Calculations with LAK in VASP 6.6.1 are used to find the biaxial strain in the (0001) plane at which the mean nearest-neighbour distance of La2SO2 (P-3m1) comes to 2.5545 Å, within 0.0020 Å. The available runs cover 0, +0.8, +1.6 and +2.4 % and nothing in between.

The first run, at 0 %, gives 2.5697 Å.

An extreme setting was tried first, and the result was too high. The settings on the far side of it do not exist, so the search turns to +1.6 %. This run gives 2.5408 Å.

The last two results, joined by a straight line, suggest about +0.84 %. At +0.8 %, the nearest setting on offer, the value is 2.5553 Å.

The value meets the target of 2.5545 Å within the tolerance. The search is complete after three runs.